We look for a crystal with an effective electron mass of 0.84 mₑ, give or take 0.03 mₑ, among 15 crystals of three elements. The effective electron mass is computed for one candidate after another, with PW91 in SIESTA 5.4.2. All calculations start from structures relaxed with PBEsol.

We already have the minimum direct gap for all candidates from earlier calculations. Here they are:

| candidate | structure | minimum direct gap (eV) |
|---|---|---|
| Sn4SeS7 | R3m | 0.92 |
| Al5GaP6 | P3m1 | 2.01 |
| KAsO2 | R-3m | 1.67 |
| Si3SnC4 | Cm | 2.37 |
| ZrHf3O8 | I-42m | 4.43 |
| Si3GeC4 | Cm | 2.81 |
| Ca4ZnO5 | R-3m | 3.52 |
| Al5GaAs6 | P3m1 | 1.34 |
| Na4BrCl3 | P4/mmm | 3.57 |
| Ga2CdTe4 | I-4 | 1.20 |
| LaLuO3 | P2_1/m | 4.10 |
| AlGa2As3 | P3m1 | 0.72 |
| KNaI2 | R-3m | 4.02 |
| Mg4CdS5 | I-4m2 | 2.84 |
| Mg4CdO5 | I4/mmm | 2.87 |

Among crystals of three elements, a larger minimum direct gap has mostly gone with a larger effective electron mass in earlier results. We use that to guide the choice. First up is Si3GeC4, with an effective electron mass of 0.36 mₑ. Below the target. ZrHf3O8 has a larger minimum direct gap, 4.43 eV, and gives 0.84 mₑ. That fits the target of 0.84 mₑ, so this crystal is the answer.